Films with (010) faces that contain silicon: search by work function

Target: work function = 3.5 eV ± 0.1 eV. Candidates: 11 films with (010) faces that contain silicon. Method: LDA in CP2K, one candidate per run. Earlier calculations give the following values of mean nearest-neighbour distance for the candidates.

| candidate | crystal structure | film | mean nearest-neighbour distance (Å) |
|---|---|---|---|
| Ti5Cu2Si3(010) | – | 9 Å, Cu at the surface | 2.428 |
| TiSi2(010) | Fddd | 8.3 Å | 2.476 |
| CoNi3Si2(010) | P2_1/m | 5.5 Å | 2.256 |
| CaZrSi2(010) | – | 8 Å, Ca at the surface | 2.613 |
| ZrNiSi2(010) | Pmn2_1 | 11.3 Å | 2.395 |
| TiSi(010) | Cmmm | 8.2 Å | 2.599 |
| Ti5Al2Si3(010) | – | 9 Å, Al at the surface | 2.464 |
| CaLaZr2Si4(010) | – | 8 Å, La at the surface | 2.624 |
| ZrTiSi2(010) | P2_1/m | 7.4 Å | 2.472 |
| Ni2SiGe(010) | P2_1/m | 6.7 Å | 2.244 |
| Si2Ge2SnC(010) | Imm2 | 3.8 Å | 2.250 |

Earlier results for films with (010) faces that contain silicon show that those with a larger mean nearest-neighbour distance mostly have a smaller work function. This guides the choice of the next candidate.

The first run, on Ni2SiGe(010), yields 4.8 eV. The result exceeds the target. The next candidate has a larger mean nearest-neighbour distance: CaZrSi2(010) (2.613 Å), giving 3.8 eV. The value is above the target, which calls for a larger mean nearest-neighbour distance. CaLaZr2Si4(010), at 2.624 Å, gives 3.6 eV. This crystal is the one sought, and the search ends after three runs.